### Finding the thickness of a film with (10-10) faces that gives NiTe2 (CdI2 type) the wanted surface energy

The question for NiTe2 (CdI2 type) is at which thickness of a film with (10-10) faces its surface energy reaches 0.650 J/m², within 0.004 J/m². I am answering it with PBEsol calculations in GPAW. I can only run calculations at the following settings: 6.6, 10, 13.3 and 16.6 Å.

At 13.3 Å I get 0.639 J/m². The value is too low so far. With only one point the direction is unknown, so next I calculated at 16.6 Å and got 0.649 J/m². This is within the tolerance, so I stopped the search after two runs.